# Strain along [1-100] under uniaxial stress as a control on the uniaxial stress of SiC (P3m1)

This search looks for the strain along [1-100] under uniaxial stress that brings the uniaxial stress of SiC (P3m1) to -4.49 GPa within 0.90 GPa. All runs use Tersoff in LAMMPS 22 Jul 2025. Runs are possible at -2, -1, +1 and +2 % only, so the answer has to be one of these settings.

The search begins at +1 %, with a result of 4.32 GPa. So far the result is too high, and because more stretching needs more tensile stress, the search moves to -2 %. There the calculation gives -8.81 GPa. Linear estimation from the last two runs gives about -1.0 %. At -1 %, the closest setting available, the result is -4.40 GPa. With this value inside the tolerance, the search stops after three runs.